# Adjusting biaxial strain in the (001) plane to reach a specified density in Co2PtIr (C2/m)

Target: a density of 15.366 g/cm³ (tolerance 0.030 g/cm³) for Co2PtIr (C2/m), to be reached by adjusting the biaxial strain in the (001) plane. Method PET-OMat-S, code UPET. Runs are possible at -1, 0, +1 and +2 % only.

Run 1, at 0 %: 15.761 g/cm³.
Because stretching a crystal usually lowers its density, a value that is too high calls for a move toward +2 %. That run gives 15.374 g/cm³.
This is within the tolerance, and the search ends after two runs.